Which of 9 crystals that contain tellurium has a maximum atomic spin moment of 4.824 μB, to within 0.080 μB? To answer this, the maximum atomic spin moment is calculated for one candidate at a time, with PBE in CP2K 2026.2. The calculations use structures that had previously been relaxed with PBEsol.

Each candidate's density of states near the Fermi level, known from earlier work of this kind, is given in the table that follows.

```json
[
  {"candidate": "Mn3HgTe3S", "structure": "P3m1", "DOS within 0.2 eV of the Fermi level (states/eV per atom)": 0.3},
  {"candidate": "Co2TeO", "structure": "P3m1", "DOS within 0.2 eV of the Fermi level (states/eV per atom)": 0.6},
  {"candidate": "CrFeTe2", "structure": "P-3m1", "DOS within 0.2 eV of the Fermi level (states/eV per atom)": 0.5},
  {"candidate": "SrMnTeO", "structure": "Cmcm", "DOS within 0.2 eV of the Fermi level (states/eV per atom)": 0.3},
  {"candidate": "V2GeTe4", "structure": "I-4m2", "DOS within 0.2 eV of the Fermi level (states/eV per atom)": 0.6},
  {"candidate": "CrNiTe2", "structure": "P-3m1", "DOS within 0.2 eV of the Fermi level (states/eV per atom)": 0.6},
  {"candidate": "Sr2CoTeO6", "structure": "I4/m", "DOS within 0.2 eV of the Fermi level (states/eV per atom)": 0.5},
  {"candidate": "MnCrTe2", "structure": "P-3m1", "DOS within 0.2 eV of the Fermi level (states/eV per atom)": 0.6},
  {"candidate": "Ti2Te2O", "structure": "P-6m2", "DOS within 0.2 eV of the Fermi level (states/eV per atom)": 1.0}
]
```

Among crystals that contain tellurium, a higher density of states near the Fermi level has mostly gone together with a smaller maximum atomic spin moment in earlier results, and this is used to choose among the candidates. For the first candidate, V2GeTe4, the maximum atomic spin moment comes out at 2.624 μB. The result is below the target. We therefore move to a lower density of states near the Fermi level and take Mn3HgTe3S (0.3 states/eV per atom), which gives 4.823 μB. Since this agrees with 4.824 μB, the crystal sought has been found, after two runs.